**Finding the strain along [111] under uniaxial stress that gives ZnSe (zinc blende) the wanted uniaxial stress**

Calculations with LAMMPS at the Stillinger-Weber level are employed to determine the strain along [111] under uniaxial stress at which the uniaxial stress of ZnSe (zinc blende) equals −0.8 GPa within 0.2 GPa. In practice this question can only be addressed at -2, -1, +1 and +2 %, since these are the only settings at which runs are possible.

A calculation at +1 % provides the starting value of 0.8 GPa. The result so far was too high, and since more stretching needs more tensile stress, the next run used −2 %, which gave −1.5 GPa. On a linear estimate the target lies at about −1.1 %, and at −1 %, the nearest setting available, one obtains −0.8 GPa. Since this meets the target of −0.8 GPa within the tolerance, the search ended here, having required three runs in all.